### Finding the biaxial strain in the (001) plane that sets the mean nearest-neighbour distance of MgTi2O4 (spinel)

For MgTi2O4 (spinel) we seek the biaxial strain in the (001) plane that brings its mean nearest-neighbour distance to 1.9678 Å, allowing a tolerance of 0.0008 Å. The calculations are run with r2SCAN in VASP. Only the settings -2.4, -1.6, -0.8 and 0 % can be computed. Intermediate values are not available.

We begin at 0 % and obtain 1.9787 Å. As the current value is too high and stretching a crystal usually moves its atoms apart, the search moves to -0.8 %. This gives 1.9731 Å. From a linear estimate, about -1.56 % should hit the target. The closest available setting is -1.6 %, and its result is 1.9678 Å. We are within the tolerance, so the search is complete.